At which biaxial strain in its plane does the electron affinity of PbI2 (single layer) come to 3.780 eV, within 0.009 eV? Calculations with PBEsol, carried out in VASP, are used to answer this. Only the settings -1, -0.5, 0, +0.5 and +1 % are available for the runs.

Starting at 0 %, the calculation gives 3.875 eV. The result lies above the target, and one run alone does not indicate the direction of change. A second run at +1 % gives 3.961 eV. A linear estimate from the last two results places the target at about -1.10 %. The closest setting available, -1 %, gives 3.785 eV. This lies within the tolerance of the target value, and no further runs are needed.

For reference, all runs are collected in the following table in the sequence in which they were made.

```json
[
  {"strain (%)": 0, "electron affinity (eV)": 3.875},
  {"strain (%)": 1, "electron affinity (eV)": 3.961},
  {"strain (%)": -1, "electron affinity (eV)": 3.785}
]
```